Finding the thickness of a hydrogen-capped film with (11-20) faces at which SiGe (P-3m1) reaches a target ionisation energy

The question addressed here is which thickness of a hydrogen-capped film with (11-20) faces brings the ionisation energy of SiGe (P-3m1) to 4.9 eV, to within 0.1 eV, and it is answered by a series of LDA calculations with VASP. All calculations start from crystal structures that had been relaxed beforehand with PBE. Runs are available at 5.9, 7.9, 9.9 and 11.9 Å and at no other setting.

At 5.9 Å, the starting point of the search, the result is 5.2 eV.

With the first run placed at the outermost setting and its result above the target, every remaining candidate lies on one side. The next step is 7.9 Å, and it gives 4.9 eV. The target of 4.9 eV is thus met within the tolerance, which concludes the search.